**Screening crystals of space group Imm2 for a target Drude plasma energy**

Worked exercise: from a list of 11 crystals of space group Imm2, identify one with a Drude plasma energy of 6.512 eV, give or take 0.200 eV. The calculations use PBE in VASP 6.6.1 and are done one by one.

The table below gives the volume per atom of each candidate, taken from earlier calculations.

| candidate | volume per atom (Å³) |
|---|---|
| Ru3Os | 13.89 |
| HfTaWC3 | 11.31 |
| ZrHf2CN2 | 12.13 |
| RuOs3 | 14.15 |
| Al2NiCu | 13.13 |
| TiAl3 | 16.21 |
| Al2CuAg | 15.37 |
| Ti3Ag | 17.28 |
| ZrTi3 | 18.88 |
| Zr3Hf | 23.16 |
| Hf2TiCN2 | 11.33 |

We are guided by earlier results for crystals of space group Imm2: within this group, a larger volume per atom mostly goes with a lower Drude plasma energy.

We begin with ZrHf2CN2, and its Drude plasma energy is found to be 6.898 eV. Too high, so a larger volume per atom is wanted. We take Al2NiCu (13.13 Å³), which yields 6.406 eV. This is the crystal we were looking for, so the search ends here.